### Finding the biaxial strain in the plane normal to [001] that gives Os (hcp) a chosen pressure

Our task is to find the biaxial strain in the plane normal to [001] that brings the pressure of Os (hcp) to -12.3 GPa, within 0.8 GPa. Each trial is a calculation with PBEsol, run in the unnamed code. The choice is restricted. Runs are possible at -3, -2.5, -2, -1, +0.5, +1, +1.5, +2, +2.5 and +3 %, and not at values in between.

At -2.5 %, the starting point, the value comes out as 17.5 GPa.

Here the result is too high. Since stretching a crystal lowers the pressure in it, we can tell where to look rather than guess. The next run uses -1 %, and it yields 6.4 GPa.

A straight line through the last two runs reaches the target at about +1.53 %. The nearest available setting is +1.5 %, which gives -8.2 GPa.

Drawing a straight line through the last two results, we expect the target near +2.20 %. We run at +2 %, the closest setting available, and obtain -10.6 GPa.

From the last two points, a straight line predicts the target at roughly +2.35 %. At +2.5 %, the nearest available setting, we get -12.8 GPa.

We are now within the tolerance, and the search is complete.